Finding the thickness of a film with (10-10) faces that gives Al (hcp) a wanted surface energy

Question: what thickness of a film with (10-10) faces gives Al (hcp) a surface energy of 0.905 J/m², within 0.002 J/m²? Runs at several settings with r2SCAN in GPAW answer it. The calculations are limited to 4.9, 7.4, 9.8 and 12.3 Å, and no other settings are possible.

We start at 4.9 Å and obtain 0.813 J/m².

First run: extreme setting, value too low. Only the settings on one side remain, so 7.4 Å comes next. Result: 0.875 J/m².

The last step went the right way but not far enough, so the next run is at 9.8 Å, further on. It gives 0.905 J/m².

The result falls within the tolerance. No further runs are needed.